# Selecting a crystal with a target electron affinity from films with (001) faces

The aim is to identify, among 12 films with (001) faces, one with an electron affinity of 3.89 eV within 0.10 eV, and to this end the candidates are calculated one at a time with PBE in GPAW 26.7.0. For each of the candidates, the band gap is known from previous calculations, as summarised in the table that follows.

| candidate | crystal structure | film | band gap (eV) |
|---|---|---|---|
| NaBiSe2(001) | Fd-3m | 15.1 Å | 1.4 |
| KNaTe(001) | Pnma | 18.7 Å | 1.8 |
| CsGaS2(001) | C2/c | 5.5 Å | 2.8 |
| MgTe(001) | – | 12 Å, Te at the surface | 0.8 |
| BaSrS2(001) | – | 12 Å, Ba at the surface | 2.2 |
| Sr2ZrHfO6(001) | P2_1/c | 11.7 Å | 3.7 |
| In2AsP(001) | P2_13 | 11.1 Å | 0.5 |
| TiO2(001) | C2/m | 12.7 Å | 2.5 |
| Ge5Sn(001) | C2/m | 10.7 Å, H-capped | 0.5 |
| Si(001) | diamond | 13.7 Å, H-capped | 1.0 |
| SnO2(001) | rutile | 9.7 Å | 0.5 |
| Sc2InN3(001) | – | 14 Å, In at the surface | 0.2 |

Previous results for films with (001) faces suggest an opposing trend: where the band gap is larger, the electron affinity is mostly smaller, and the search draws on this.

Starting with MgTe(001), the calculation gives an electron affinity of 4.28 eV. The result lies above the target, so the next candidate should have a larger band gap. This is Si(001), whose band gap is 1.0 eV, and it yields 3.90 eV. This is accordingly the crystal that the search set out to find.